At which biaxial strain in its plane does the mean nearest-neighbour distance of AgBiP2Se6 (single layer) reach 2.3551 Å, within 0.0020 Å? Calculations with PET-MAD-S 1.6 in UPET 0.3.1 answer this. Runs are possible at -3, -1.5, 0, +1.5 and +3 %, and not at any setting in between.

Starting at 0 %, the calculation gives 2.3366 Å.

It is known that stretching a crystal usually moves its atoms apart. As the value obtained so far is too low, the search moves to +3 %, and the result there is 2.3546 Å. The result lies within the tolerance, and the search stops here.